This part of the report searches for the pressure that gives HfO2 (P2_1/c) a minimum direct gap of 4.130 eV, within 0.030 eV, based on calculations with PBE in SIESTA. Only the settings 0, 3, 6 and 12 GPa were available for the runs.

Starting at 0 GPa, the calculation returns 4.021 eV.

A value below the target was obtained in the first run, which used a setting at one end of the range. The search is therefore continued on the one remaining side, with 3 GPa. The result is 4.035 eV.

The previous step went the right way without getting far enough, and so the next run at 12 GPa, further on, gives 4.577 eV.

As the target is somewhere between the results at 3 GPa and 12 GPa, a run at 6 GPa, between the two, was made next, and the result is 4.143 eV.

This value is sufficiently close to the target, and so no further runs were needed.